### Maximum zone-centre phonon frequency without LO shift across crystals of three elements: finding a suitable candidate

Target: a maximum zone-centre phonon frequency without LO shift of 82 cm⁻¹, within 20 cm⁻¹. Candidates: 10 crystals of three elements. Method: PBE in VASP 6.6.1, one crystal per run.

Previous calculations provide the mean nearest-neighbour distance for every candidate:

| candidate | structure | mean nearest-neighbour distance (Å) |
|---|---|---|
| Ga2Ge2O7 | C2/c | 1.779 |
| LiPd2As | Heusler | 2.662 |
| V6SnSb | Pm-3 | 2.511 |
| RbTl2Bi | Heusler | 3.599 |
| Li2Se3C | P6_3/mcm | 2.177 |
| LaZnPt2 | P4/mmm | 2.845 |
| ZrCoBi | half-Heusler | 2.695 |
| MgHfN2 | I-42d | 2.081 |
| Sb4Te3Se3 | C2/m | 2.899 |
| TiIrO4 | Cmmm | 1.991 |

In earlier results for crystals of three elements, candidates with a larger mean nearest-neighbour distance mostly showed a lower maximum zone-centre phonon frequency without LO shift. That trend guides the selection here.

1. Starting with TiIrO4, we obtain 743 cm⁻¹.
2. To bring the value down toward the target, we try a larger mean nearest-neighbour distance. Sb4Te3Se3, at 2.899 Å, gives 183 cm⁻¹.
3. That is above the target, so the next candidate should have a larger mean nearest-neighbour distance: RbTl2Bi, whose mean nearest-neighbour distance is 3.599 Å. It gives 87 cm⁻¹.

That result is within the tolerance, so this crystal is the one sought.